To find a minimum direct gap of 0.9 eV, within 0.2 eV, among 11 crystals that contain germanium, we evaluate the candidates one at a time with HSE06 in VASP. We take the geometries from an earlier relaxation with r2SCAN. For every candidate, the mean atomic mass is available beforehand and appears in the table below.

```
candidate	structure	mean atomic mass (u)
Ge8Se5S3	C2/m	67.0
Mg3ZnGe2O8	R-3m	29.4
Ge3Se4O2	P1	62.9
SiGe	Pnnm	50.4
Ge3Te2Se	I4/mmm	92.0
MgGeP2	Pna2_1	39.7
HfSi2GeO8	Immm	36.3
Si5Ge11	P3m1	58.7
Li2ZnGeSe2S2	Fmm2	46.7
ZrSi2GeO8	P3m1	29.0
Si10GeSn5	P2	59.2
```

The search draws on a trend among crystals that contain germanium: in earlier results, those with a higher mean atomic mass mostly show a smaller minimum direct gap. For the first candidate, Ge8Se5S3, the calculation gives 0.2 eV. To raise the result, the next candidate is Si10GeSn5, whose mean atomic mass of 59.2 u is lower. It gives 0.5 eV. A linear estimate calls for a mean atomic mass of about 48.8 u. The nearest candidate still untried is SiGe, at 50.4 u, and its result is 1.0 eV. This meets the target of 0.9 eV, so this crystal is the one sought.